**Searching over the thickness of a film with (100) faces to reach a target minimum direct gap for ScInO3 (C2/m)**

In this example we wanted to know at which thickness of a film with (100) faces the minimum direct gap of ScInO3 (C2/m) reached 2.130 eV, within 0.004 eV. We answered this with PBEsol calculations in GPAW with local orbitals. We could only run calculations at 5.7, 11.5, 17.2 and 23 Å, so we limited the search to these settings.

We started at 23 Å and got 2.140 eV. We had started at one end of the range, and the result there was already too high. Because no setting lay further out on that side, the search could only continue in the other direction. The next run used 11.5 Å and returned 2.093 eV. With the target between the results at 11.5 Å and 23 Å, we chose 17.2 Å as the next setting. It gave 2.130 eV. That result fell within the tolerance of the target, and we ended the search after three runs.